**NaCoO2 (R-3m): finding the pressure that gives the wanted minimum direct gap**

Here we look for a pressure that brings the minimum direct gap of NaCoO2 (R-3m) to 2.46 eV. The tolerance is 0.01 eV. The runs use SCAN in GPAW. Pick from 0, 5, 10, 15 and 20 GPa. Those are the only settings we can run.

Our first setting is 10 GPa. It gives 2.43 eV.

The result is too low. To see which way to go, we need a second run. At 0 GPa we get 2.37 eV.

A straight line through the last two points meets the target at roughly 15.0 GPa. So we try 15 GPa next. The result is 2.46 eV.

That is within the tolerance, so the search stops here.